HfSeS (P3m1): solving for the strain along [0001] under uniaxial stress at a given density

For HfSeS (P3m1), which strain along [0001] under uniaxial stress brings the density to 6.73 g/cm³, within 0.01 g/cm³? Each trial is a PBE+D3(BJ) calculation in VASP 6.6.1. The available settings are 0, +1.5, +3 and +4.5 %. There are no runs at any other setting.

Starting point: 0 %, which gives 7.01 g/cm³. The value so far is too high. Since stretching a crystal usually lowers its density, the next setting to try is +1.5 %, on the side that this points to. It gives 6.92 g/cm³.

Draw a straight line through the last two points: it hits the target near +4.7 %. We take +4.5 %, the closest setting, and get 6.73 g/cm³. This lies within the tolerance of the target, and the search is done.